Looking through crystals that contain sulfur for a given band gap

Among 10 crystals that contain sulfur, I searched for one with a band gap of 2.072 eV, within 0.030 eV. The calculations used PBEsol0 in PySCF, one candidate per run. The geometries come from an earlier relaxation with rev-vdW-DF2. That is not the method behind the values here.

Each candidate's mean atomic mass is already available. I list them below.

\begin{tabular}{lr}
\hline
candidate & mean atomic mass (u) \\
\hline
Ge2Sn2Te2SeS (Pm) & 93.61 \\
WMoS4 (P-6m2) & 68.01 \\
HfS2 (P6\_3/mmc) & 80.87 \\
WMoTe3S (P3m1) & 115.77 \\
Ge4Te2SeS (Pm) & 82.09 \\
Ge3SnSe2S2 (Pm) & 69.83 \\
WS2 (P6\_3/mmc) & 82.65 \\
MoS2 (P6\_3/mmc) & 53.36 \\
Ge2Sn2Se3S (Pm) & 81.46 \\
Ge3SnTeSe2S (Pm) & 81.78 \\
\hline
\end{tabular}

Earlier results for crystals that contain sulfur show that those with a higher mean atomic mass mostly have a smaller band gap. I used that to choose among the candidates. The search began with Ge4Te2SeS. That gives 1.262 eV. The result is below the target. I moved to a crystal with a lower mean atomic mass, MoS2 with 53.36 u. It comes out at 2.099 eV. This is the one. The search among the crystals stops here.